The following question is considered: which of 11 crystals that contain silicon has a bulk modulus of 68.65 GPa, within 6.00 GPa? The bulk modulus is obtained with PBE in the unnamed plane-wave code, one candidate after another.

The volume per atom of each candidate is known from earlier calculations and is listed in the table below.

| candidate | structure | volume per atom (Å³) |
|---|---|---|
| Ni2PdRuSi2Ge2 | Pm | 14.0 |
| VCoSi | half-Heusler | 13.3 |
| MgAu2SiS4 | Pmn2_1 | 23.4 |
| SnSiO4 | P-42_1m | 10.2 |
| LiY2Si2 | P4/mbm | 21.4 |
| TiSiC2 | P3m1 | 11.8 |
| BaSrSi4 | P-3m1 | 24.5 |
| Mg2ZnSi3N6 | P31m | 11.0 |
| BaZn4Si3 | P4/mmm | 19.3 |
| SiGe3O8 | P2/m | 9.3 |
| Hf2SiSnO8 | Imm2 | 11.6 |

For crystals that contain silicon, a larger volume per atom has mostly been found to go with a lower bulk modulus in earlier results, and the choice of the next candidate is guided accordingly.

The first candidate is SnSiO4, for which a bulk modulus of 204.57 GPa is obtained. The value is too high. The next candidate is therefore LiY2Si2, whose volume per atom is larger, at 21.4 Å³, and for which 68.57 GPa is obtained. Since this value lies within the tolerance, the crystal is identified as the one that was sought, two runs having been made in all.